Calculations with LAK in VASP 6.6.1 are used to determine the strain along [001] under uniaxial stress at which the volume per atom of Si2C3 (I-4m2) comes to 9.535 Å³, within a tolerance of 0.010 Å³. In answering it, we can draw only on calculations at -2.4, -1.2, 0, +1.2 and +2.4 %, the settings at which runs are possible.

The first run, at 0 %, gives 9.492 Å³.

The result up to this point is too low. It is known that stretching a crystal usually gives it more volume, so the setting has to be shifted accordingly, and with +1.2 % the calculation gives 9.558 Å³.

The search ends without a suitable setting. The results for the neighbouring settings 0 % and +1.2 % lie on either side of the target of 9.535 Å³, but neither falls within the tolerance. The closer of the two is +1.2 %, with 9.558 Å³, and a straight line between the two results would reach the target at about +0.8 %.